# Determination of the shear strain between [100] and [001] that gives Ga2InP3 (I-4m2) a specified minimum direct gap

For Ga2InP3 (I-4m2), the shear strain between [100] and [001] is varied until the calculated minimum direct gap equals 1.97 eV within 0.02 eV. All runs use GLLB-SC in GPAW 26.7.0. Structural relaxation was carried out in advance with PBEsol, not with the method used for the values reported here. Calculations are available only at the following settings: 0, +2.25, +4.5 and +6.75 %.

A first calculation at 0 % yields 2.18 eV.

The first run used the setting at one end of the available range, and its result was too high. Only settings on one side therefore remain, and the next run uses +2.25 %. It gives 2.12 eV.

Drawing a straight line through the two most recent results gives an estimate of about +7.9 %. At +6.75 %, the nearest setting available, the value is 1.78 eV.

A straight line through the last two runs reaches the target at about +4.2 %. The nearest available setting is +4.5 %, which gives 1.98 eV.

This satisfies the tolerance, and the search is concluded.

All runs discussed in the preceding text are summarized in the table below, in order of execution.

```
strain (%)  minimum direct gap (eV)
0                              2.18
2.25                           2.12
6.75                           1.78
4.5                            1.98
```